# Searching among elemental crystals for a set value of shear modulus

This search covers 15 elemental crystals. The target is a shear modulus of 27 GPa, within 6 GPa. PBE calculations in GPAW 26.7.0 are run for one candidate at a time.

The candidates and their mean nearest-neighbour distances, known from earlier calculations, are shown in the table below.

```
candidate      mean nearest-neighbour distance (Å)
Li (bcc)                                     2.978
Si (Cmcm)                                    2.356
Sr (fcc)                                     4.261
Te (Pm-3m)                                   3.192
Sn (fcc)                                     3.406
Ir (hcp)                                     2.733
Ag (hcp)                                     2.931
Sb (R-3m)                                    2.942
Co (fcc)                                     2.492
Ge (P4_32_12)                                2.522
Si (diamond)                                 2.371
Ir (fcc)                                     2.733
Fe (I4/mmm)                                  2.430
Pd (hcp)                                     2.766
Cr (bcc)                                     2.467
```

Among elemental crystals, a larger mean nearest-neighbour distance mostly goes with a lower shear modulus. The search uses this rule to choose the next candidate.

The search begins with Ir (fcc), which gives a shear modulus of 222 GPa. Too high, so we move to a larger mean nearest-neighbour distance. The candidate is Sr, at 4.261 Å. The calculation yields 6 GPa. The result falls short of the target. So we choose Sn, whose mean nearest-neighbour distance is smaller at 3.406 Å. Its result is 5 GPa. Sn does not follow the rule of thumb. Its result lies further from the target, so other factors besides mean nearest-neighbour distance matter. Since that falls short, we go for a smaller mean nearest-neighbour distance. Te, with a mean nearest-neighbour distance of 3.192 Å, gives 12 GPa. The target is higher than this result. A candidate with a smaller mean nearest-neighbour distance is therefore chosen. Sb, at 2.942 Å, gives 24 GPa. This is the crystal that was looked for. No further candidates need to be checked.